The question is which strain along [100] under uniaxial stress gives FeCo4 (I4/mmm) a volume per atom of 11.193 Å³, within 0.010 Å³. It is answered by calculations with MACE-MPA-0, carried out in MACE. Calculations are available only at the following settings: -2, -1, 0, +1 and +2 %.

The first run, at 0 %, gives 11.215 Å³. The next run uses -1 % and gives 11.162 Å³. This choice follows from the value so far being too high, since stretching a crystal usually gives it more volume. The search ends without a suitable setting. The target of 11.193 Å³ lies between the results for the adjacent settings -1 % and 0 %, yet both fall outside the tolerance. The closer of the two is 0 %, with 11.215 Å³. A straight line between them reaches the target at roughly -0.4 %.